### Searching crystals of three elements for a given mean nearest-neighbour distance

Here the goal is a mean nearest-neighbour distance of 2.17 Å, to within 0.02 Å, among 8 crystals of three elements. I did the calculations one by one with SevenNet-l3i5 in SevenNet 0.13.0. These are the candidates and their mean atomic mass, which I already had.

```
candidate  structure  mean atomic mass (u)
Pd8SiGe3       P-6m2                    91
Mg2SeS        P6_3mc                    40
Zr4TiO10        R-3m                    38
TiMoN2         P-3m1                    43
TlFeCo2      Heusler                    95
In2BN3        P6_3mc                    47
BaTiS3          Amm2                    56
Al2AsN            Cm                    36
```

In earlier results for crystals of three elements, the ones with a higher mean atomic mass mostly had a larger mean nearest-neighbour distance, which is what I used here. I began with BaTiS3. Its mean nearest-neighbour distance comes out at 2.58 Å. Since the value is too high, the next choice is Al2AsN, whose mean atomic mass is lower at 36 u. The result is 2.06 Å. The straight line through the last two points hits the target around a mean atomic mass of 40 u. Mg2SeS is closest among the rest, with 40 u, and gives 2.50 Å. A straight line through the last two results puts the target at a mean atomic mass of about 37 u. Of the candidates left, Zr4TiO10 comes nearest with 38 u, and it gives 2.17 Å. So this crystal is the answer, after four runs.